Target: Debye temperature = 320 K ± 5 K. Candidates: 8 crystals of space group I-42d that contain sulfur. Method: PBEsol in GPAW, one candidate per run.

Earlier calculations give the following values of volume per atom for the candidates.

| candidate | volume per atom (Å³) |
|---|---|
| Cd2SeS | 26.2 |
| NaGaS2 | 22.8 |
| Ga2SiS | 21.7 |
| GaCuS2 | 18.6 |
| Be2SeS | 15.6 |
| AlAgS2 | 20.7 |
| AgGaS2 | 21.2 |
| Ga2GeS | 22.2 |

The choice is guided by earlier results for crystals of space group I-42d that contain sulfur, in which a larger volume per atom was mostly accompanied by a lower Debye temperature.

1. The first run, on Cd2SeS, yields 200 K.
2. Too low. Next: Ga2GeS, with a smaller volume per atom (22.2 Å³). Result: 320 K.

With this result the crystal matches the target of 320 K within the tolerance, and the search stops.